Pressure required for a target mean nearest-neighbour distance in Ti3AlN (Pm-3m)

The aim was a mean nearest-neighbour distance of 2.230 Å for Ti3AlN (Pm-3m), with a tolerance of 0.001 Å, reached by varying the pressure. All runs were done in UPET 0.3.1 at the PET-MAD-S 1.6 level. Runs were available for 0, 1.5, 3 and 6 GPa, and only for these.

The run at 6 GPa came first and yielded 2.200 Å.

It is known that pressure usually brings the atoms closer together. With the value too low, 1.5 GPa was chosen next and gave 2.222 Å.

Taking a straight line through the previous two runs, the target lay at about −0.1 GPa. 0 GPa was the nearest setting available and gave 2.230 Å.

With this the target of 2.230 Å was met within the tolerance, and the search stopped.

All runs are collected in the table below, in the sequence in which they were performed.

```
pressure (GPa)  mean nearest-neighbour distance (Å)
6                                             2.200
1.5                                           2.222
0                                             2.230
```